The aim is to find the pressure that brings the lattice parameter c of Ba2TiSnO6 (P4/mmm) to 8.029 Å within 0.004 Å, using r2SCAN calculations performed in VASP. The available runs are restricted to the settings 0, 2, 4 and 6 GPa.

The initial run is made at 2 GPa and gives 8.084 Å. The last value was too high. Because pressure usually shortens the lattice parameters, the search continued at 4 GPa, where the value is 8.055 Å. A straight line through the last two runs reaches the target at about 5.8 GPa. The nearest available setting is 6 GPa, which gives 8.027 Å. With this result the target of 8.029 Å is met within the tolerance, and the search ends.

Listed in chronological order, the runs were as follows.

```
pressure (GPa)	c (Å)
2	8.084
4	8.055
6	8.027
```